## Selecting among crystals of space group Imm2 that contain carbon by maximum zone-centre phonon frequency without LO shift

The task is to find which of 11 crystals of space group Imm2 that contain carbon has a maximum zone-centre phonon frequency without LO shift of 441.21 cm⁻¹, within 10.00 cm⁻¹. The maximum zone-centre phonon frequency without LO shift is calculated for one candidate at a time with MACE-MPA-0 in MACE.

The following table lists the mean nearest-neighbour distance for each candidate, taken from earlier calculations.

```
candidate,mean nearest-neighbour distance (Å)
Si4SnPbC4,2.0362
Hf2TaC,2.2921
Si4SnC5,1.9220
Ti2NbCN2,2.1194
TaSi2SnC2,2.0540
Si7Ge3C4,2.0201
Hf2AlC,2.2826
Si5Ge4C,2.2185
WMo3C4,2.1891
TaSi4Ge4C,2.2648
NbSi4C5,1.9167
```

The choice of candidate follows a trend from earlier results for crystals of space group Imm2 that contain carbon: where the mean nearest-neighbour distance is larger, the maximum zone-centre phonon frequency without LO shift is mostly lower.

For NbSi4C5, the first candidate, the result is 704.43 cm⁻¹. Since the value is above the target, a crystal with a larger mean nearest-neighbour distance is chosen next. This is WMo3C4, at 2.1891 Å, and it gives 621.47 cm⁻¹. To lower the result, the search moves to a larger mean nearest-neighbour distance, choosing Hf2TaC (2.2921 Å). Its result is 444.13 cm⁻¹. With this value inside the tolerance, the crystal is the one sought, and the workflow finishes after three runs.